CoNi3Si3Ge (Pm): lattice parameter b controlled by pressure

Question: at which pressure does the lattice parameter b of CoNi3Si3Ge (Pm) reach 3.243 Å, within 0.003 Å? Calculations with MACE-MPA-0 in MACE answer it. Runs are possible only at the following settings: 0, 1.5, 3 and 6 GPa.

Starting at 0 GPa, the result is 3.274 Å. 1.5 GPa is chosen next, because the value is too high and pressure usually shortens the lattice parameters. It gives 3.258 Å. A linear estimate from the last two runs gives about 2.9 GPa. The next run uses the nearest setting, 3 GPa, and gives 3.243 Å. This lies within the tolerance of the target, so no further run is needed. Total: three runs.